Among 10 crystals that contain platinum, one is sought whose mean nearest-neighbour distance equals 2.5647 Å within 0.0100 Å. The candidates are calculated one after the other with PBEsol in ABINIT 10.8.3. The table below lists the mean atomic mass of each candidate, which is already known.

```
candidate	mean atomic mass (u)
AgPt (P4/mmm)	151
Al2Pt (antifluorite)	83
AuPt (Fd-3m)	196
Ga2Pt (antifluorite)	112
TiAgPt2 (P4/mmm)	136
PtSnS4 (Imma)	74
FePt (CsCl type)	125
PtSn2 (fluorite)	144
In2Pt (antifluorite)	142
TiAgPt2 (P-6m2)	136
```

Among crystals that contain platinum, a higher mean atomic mass has in earlier results mostly gone with a larger mean nearest-neighbour distance, and the search is guided accordingly.

The search begins with TiAgPt2 (P4/mmm). Its mean nearest-neighbour distance is calculated to be 2.7674 Å.

Since the value is too high, a candidate with a lower mean atomic mass is chosen, namely Al2Pt (83 u). The calculation gives 2.5529 Å.

The result lies below the target. The next choice is therefore Ga2Pt, whose mean atomic mass of 112 u is higher. Its result is 2.5654 Å.

As this agrees with the target value of 2.5647 Å within the tolerance, this crystal is the one sought.